### Setting the biaxial strain in the (110) plane to match a wanted volume per atom for NaCl (rock salt)

This search looks for the biaxial strain in the (110) plane that brings the volume per atom of NaCl (rock salt) to 22.27 Å³ within 0.03 Å³, using VASP with r2SCAN. Calculations are possible at 0, +0.75, +1.5 and +2.25 %, and at no other settings.

To begin, we calculate at 0 %. The result is 21.61 Å³.

The current result is too low. It is known that stretching a crystal usually gives it more volume, so the search continues with +1.5 %. This gives 22.05 Å³.

From the last two runs, a linear estimate lands at about +2.25 %. The closest setting we have is +2.25 %. There the value is 22.28 Å³.

The result falls within the tolerance, which completes the search.